We determine the share of Cd replaced by Mg at which the mean nearest-neighbour distance of CdS (rock salt) reaches 2.637 Å within 0.007 Å, using r2SCAN calculations in VASP. The accessible settings are limited to 0, 25, 50, 75 and 100 %.

A first calculation at 100 % returns 2.596 Å. An initial calculation at the limit of the range gave a value below the target. Only settings in one direction are therefore left, and 75 % follows with 2.640 Å.

Agreement with the target of 2.637 Å is within the tolerance, which concludes the search after two runs. An interpolation between the runs places the exact value of 2.637 Å near 76.7 %.